Among 13 crystals that contain titanium, we look for one whose formation energy is -2.52 eV/atom, allowing 0.10 eV/atom. Each candidate's formation energy is calculated in turn using PBE in ABINIT.

The following table gives the volume per atom of every candidate, as found in earlier calculations.

| candidate | structure | volume per atom (Å³) |
|---|---|---|
| NaTi2BiO6 | P4mm | 13.315 |
| TiTaAlO6 | P4_2nm | 10.554 |
| Zr3Ti3In2C2 | Pmmm | 17.270 |
| HfTiPb2O6 | P4/mmm | 13.456 |
| HfTiSn2O8 | P3m1 | 28.466 |
| ZrTi2GeO8 | I-4m2 | 12.027 |
| Zr2HfTiO8 | I-42m | 11.248 |
| ZrHfTi2O8 | Imm2 | 11.756 |
| BaTiO3 | R3m | 13.331 |
| TiRu | CsCl type | 14.649 |
| BaSrTi2O6 | Fm-3m | 12.586 |
| Hf3TiO8 | P-43m | 10.901 |
| TiSiO4 | Pmma | 20.727 |

Earlier results for crystals that contain titanium show that those with a larger volume per atom mostly have a higher formation energy, and we use this to guide the choice of the next candidate.

The first candidate is Zr2HfTiO8, whose formation energy comes out at -3.29 eV/atom.

Since the result is below the target, we turn to a crystal with a larger volume per atom, namely TiRu (14.649 Å³). It gives -0.75 eV/atom.

A straight line through the last two results puts the target at a volume per atom of about 12.279 Å³. Of the candidates left, ZrTi2GeO8 comes nearest with 12.027 Å³, and it gives -2.49 eV/atom.

The search is thus finished after three runs, since this crystal is the one we set out to find.